GaAs (wurtzite): which share of Ga replaced by Al gives a band gap of 1.8 eV, to within 0.1 eV? Calculations with revPBE+D3(BJ) in VASP should answer this. All crystal structures had first been relaxed with PBEsol. The available settings are 0, 16.7, 50, 83.3 and 100 %. No runs are possible between or beyond them.

The first calculation, at 83.3 %, comes out at 1.4 eV.

Result below target, direction not yet known. A further run at 16.7 % gives 0.7 eV.

Reversed direction after a step the wrong way. The run at 100 % gives 1.8 eV.

This is close enough to 1.8 eV, so the search ends here, after three runs.